The task is to find, among 13 crystals that contain aluminium, one with an effective hole mass of 0.39 mₑ to within 0.02 mₑ. Candidates are calculated one by one with GLLB-SC in GPAW. All structures used here had first been relaxed with PBEsol.

The following table gives, for each candidate, the minimum direct gap as found in earlier calculations.

<table>
<tr><th>candidate</th><th>minimum direct gap (eV)</th></tr>
<tr><td>AlAs (wurtzite)</td><td>3.11</td></tr>
<tr><td>ScAl3N4 (C2/m)</td><td>4.45</td></tr>
<tr><td>Al3InN4 (P3m1)</td><td>2.65</td></tr>
<tr><td>Al4GaInAs6 (P3m1)</td><td>1.32</td></tr>
<tr><td>Ga3AlN4 (I-42m)</td><td>3.82</td></tr>
<tr><td>Al4Ga4AsP7 (P3m1)</td><td>2.13</td></tr>
<tr><td>Al2InP3 (Imm2)</td><td>2.80</td></tr>
<tr><td>GaAlN2 (Cm)</td><td>4.66</td></tr>
<tr><td>Ga3AlN4 (Pm)</td><td>3.92</td></tr>
<tr><td>AlB2N3 (I-4m2)</td><td>5.79</td></tr>
<tr><td>AlBAs2 (P3m1)</td><td>0.66</td></tr>
<tr><td>Al3InN4 (C2/m)</td><td>3.35</td></tr>
<tr><td>Sc2AlN3 (C2/m)</td><td>2.26</td></tr>
</table>

The choice is guided by earlier results for crystals that contain aluminium, in which a larger minimum direct gap is mostly accompanied by a larger effective hole mass.

The first calculation, for Al4GaInAs6, yields 0.28 mₑ. With the result below the target, Al4Ga4AsP7 follows, having a minimum direct gap of 2.13 eV, which is larger. Its result is 0.31 mₑ. From the last two results, a linear estimate suggests a minimum direct gap of about 4.29 eV. The remaining candidate nearest to this is ScAl3N4 (4.45 eV), giving 0.58 mₑ. Drawing a straight line through the two latest results gives a minimum direct gap of roughly 2.82 eV. Al2InP3, with 2.80 eV, is nearest among those remaining and returns 0.38 mₑ. This crystal meets the target within the tolerance and is the one sought, found after four runs.